I want the biaxial strain in the (001) plane that brings the density of MgZn3Te4 (Amm2) to 5.027 g/cm³, within 0.005 g/cm³, and I find it through r2SCAN calculations in VASP 6.6.1. Runs are possible at -0.75, 0, +0.75 and +1.5 %, and at no settings outside this list.

I start at +0.75 %, which gives 5.054 g/cm³.
So far the result has been too high. Stretching a crystal usually lowers its density, which is why I chose +1.5 % for the next run. The result was 5.026 g/cm³.
This result is close enough to the target of 5.027 g/cm³, and I end the search after two runs.
An interpolation between the runs puts the exact value of 5.027 g/cm³ at about +1.473 %.